Our aim is to find the pressure at which SiGe (Cm) has a lattice parameter a of 14.273 Å, within 0.010 Å. To this end we carry out a series of GFN1-xTB calculations in tblite. The only settings at which we can run the calculation are 0, 1, 2 and 3 GPa.

Starting at 3 GPa, we obtain 14.200 Å.

We know that pressure usually shortens the lattice parameters. With the current value too low, this points us toward 1 GPa, and the run there gives 14.357 Å.

A linear estimate from the last two runs places the target near 2.1 GPa. The nearest setting we can use is 2 GPa, and there the calculation gives 14.276 Å.

This meets the target of 14.273 Å within the tolerance, which brings the search to an end.